Finding the biaxial strain in the (0001) plane that gives MgTe (wurtzite) a target strain normal to the plane

We look for the biaxial strain in the (0001) plane at which MgTe (wurtzite) has a strain normal to the plane of -1.245 %, within 0.100 %, and run MACE-MPA-0+D3(BJ) calculations in MACE 0.3.16 to find it. Runs exist only at the following settings: -1.5, -0.75, +0.75 and +1.5 %.

The first run, at -1.5 %, gives 1.279 %. Because the value is too high and a crystal that is stretched in a plane usually gets thinner across it, the search chooses +0.75 % next. That run returns -0.616 %. A linear estimate from the last two runs puts the target near +1.50 %. We run at +1.5 %, the closest setting available, and obtain -1.221 %. The target, -1.245 %, is reached within the tolerance, and the search stops.

The following table records all runs from this section in the order they ran.

```
strain (%)  normal strain (%)
-1.5                    1.279
0.75                   -0.616
1.5                    -1.221
```